**Which of the crystals that contain scandium has the wanted volume per atom?**

Here the question is which of 10 crystals that contain scandium has a volume per atom of 14.394 Å³, within 0.400 Å³. To answer it, I calculate the volume per atom with SevenNet-l3i5 in SevenNet 0.13.0, one crystal at a time. The table below gives the mean atomic mass of each candidate, which is known in advance.

| candidate | structure | mean atomic mass (u) |
|---|---|---|
| Sc3C2F | P-3m1 | 29.6 |
| CaScPbBiO6 | F-43m | 59.7 |
| YScO3 | R32 | 36.4 |
| ScInN2 | P-6m2 | 46.9 |
| ScAlIn2O6 | R3 | 39.8 |
| YScAl2O6 | Imm2 | 28.4 |
| ScTi2BiO6 | R3 | 44.6 |
| ScHf4AlN2 | P-6m2 | 101.7 |
| Sc2GaInS6 | Cm | 46.7 |
| ScIn3Fe2S8 | R-3m | 54.1 |

I choose the next candidate using a trend from earlier results: in crystals that contain scandium, a higher mean atomic mass mostly comes with a larger volume per atom.

The first candidate is ScHf4AlN2. Its volume per atom comes out as 16.534 Å³. To bring the value down, I go to a crystal with a lower mean atomic mass: CaScPbBiO6 (59.7 u). It gives 14.391 Å³. This crystal meets the requirement, so no further candidates need to be checked.